At which biaxial strain in the (0001) plane does the density of NbCrW2N4 (P3m1) reach 11.439 g/cm³, within 0.030 g/cm³? Calculations with CHGNet 0.3.0 in the chgnet package answer this. Runs could be performed at -2, -1, 0, +1 and +2 % and at no other settings.

At 0 %, the first run yields 11.699 g/cm³. The value so far was too high. Since stretching a crystal usually lowers its density, the next run moved to +1 %, which gave 11.578 g/cm³. By a linear estimate from the last two runs, the target lies at about +2.1 %. At +2 %, the nearest setting available, the value is 11.450 g/cm³. That result is within the tolerance, and no further runs were needed.